Using PBEsol in CP2K, we calculated the Fermi velocity for one candidate at a time in order to find which of 10 crystals of space group Pmm2 reaches 2.2 ×10⁵ m/s within 0.1 ×10⁵ m/s.

Values of mean nearest-neighbour distance for each candidate, taken from earlier calculations, are listed below.

| candidate | mean nearest-neighbour distance (Å) |
|---|---|
| VWN2 | 2.1056 |
| TaCrCN | 2.0919 |
| TiVN2 | 2.0686 |
| NiPdSiGe | 2.4573 |
| TiWC2 | 2.1646 |
| NbMoN2 | 2.1975 |
| IrMo3 | 2.7052 |
| NbWC2 | 2.2003 |
| Au3Pd | 2.8084 |
| CoRu3 | 2.5686 |

In previous work on crystals of space group Pmm2, crystals with a larger mean nearest-neighbour distance were found for the most part to have a higher Fermi velocity. This observation informed the order in which candidates were examined.

TaCrCN was calculated first, with a Fermi velocity of 3.2 ×10⁵ m/s.

To lower the value, a candidate with a smaller mean nearest-neighbour distance was selected. TiVN2, with 2.0686 Å, gave 2.2 ×10⁵ m/s.

As the value lies within the tolerance, this is the crystal sought, found after two runs.